Which of the films that contain gallium has the wanted ionisation energy

Using WC in GPAW, we calculate the ionisation energy of candidates from a set of 13 films that contain gallium, one at a time, until one lies within 0.020 eV of 6.656 eV. Structure relaxation was done beforehand, using PBE. Earlier calculations give the band gap for each of the candidates, as listed below.

```
candidate,crystal structure,film,band gap (eV)
GaInBiAs(11-20),R3m,6.7 Å,0.2
AlGaO3(0001),R-3,13.4 Å,3.5
Ga5AsP4(010),Cm,7.9 Å,1.2
Ga2AsN(11-20),P3m1,7.3 Å,0.6
GaP(110),zinc blende,11.7 Å,1.2
GaAlN2(11-20),R3m,4.7 Å,1.3
AlGa2P2N(100),Imm2,7.3 Å,0.4
GaIn2SbP2(11-20),P3m1,6.4 Å,0.5
Ga3SbAsP(11-20),P3m1,6.2 Å,0.3
GaAuTeS(11-20),R3m,8.5 Å,1.1
Ga3In2P5(100),Imm2,8.0 Å,1.4
GaInAsN(11-20),R3m,5.7 Å,0.3
AlGaPN(11-20),R3m,5.3 Å,0.6
```

Within films that contain gallium, earlier results link the two properties. Crystals with a larger band gap mostly have a higher ionisation energy, and we pick the next candidate with this in mind.

Our first candidate, Ga2AsN(11-20), gives an ionisation energy of 4.979 eV. To bring the result up, we choose AlGaO3(0001), whose band gap of 3.5 eV is larger. Its result is 6.669 eV. This is the crystal we were looking for, so the search stops here.